Goal: find among 15 crystals that contain barium a crystal whose volume per atom is 11.4 Å³, within 0.8 Å³. Each candidate was calculated separately with PBEsol in VASP. For each candidate, the mean atomic mass was known beforehand:

```
candidate          structure  mean atomic mass (u)
Ba8Sb4H2O             I4/mmm                   107
BaLaNi2S6              Fm-3m                    59
BaMoO3      cubic perovskite                    56
BaMg2AsP                P4mm                    58
Ba2SeS3                   P1                    75
Ba2CuTeO6             I4/mmm                    56
BaPtSn                 P-6m2                   150
BaSr2Ge3O9            P4/mmm                    45
BaCd2Sb2              Cmc2_1                   121
BaCdFeH6               F-43m                    35
BaTiPCl                  R3m                    63
BaYCrCuO5               P4mm                    47
Ba2MgInGe2              Pmm2                    93
BaNiWSnO6              F-43m                    59
BaSrZrHfO6              P4mm                    59
```

Earlier results had shown that, for crystals that contain barium, the mean atomic mass and volume per atom mostly rise together, a higher mean atomic mass going with a larger volume per atom. This informed the choice.

We started with Ba8Sb4H2O, which gave 33.5 Å³. Too high. The next candidate, BaCdFeH6, had a lower mean atomic mass of 35 u and came out at 10.6 Å³. That matched the target of 11.4 Å³, and no further crystals were checked.